Tuning the density of Nb2VWO8 (Pm) by strain along [100] under uniaxial stress

To pin down the strain along [100] under uniaxial stress at which Nb2VWO8 (Pm) had a density of 6.90 g/cm³, within 0.01 g/cm³, a series of PBEsol runs was made in the unnamed code. Only a fixed set of settings was available for the simulations: -3, -1.5, 0, +1.5 and +3 %.

The search began at 0 %, which gave 6.88 g/cm³. With the current value too low, the search drew on a basic fact: stretching a crystal usually lowers its density. Following it, the next run was made at −1.5 % and gave 6.90 g/cm³. The value was within the tolerance of the target, which ended the search after two runs.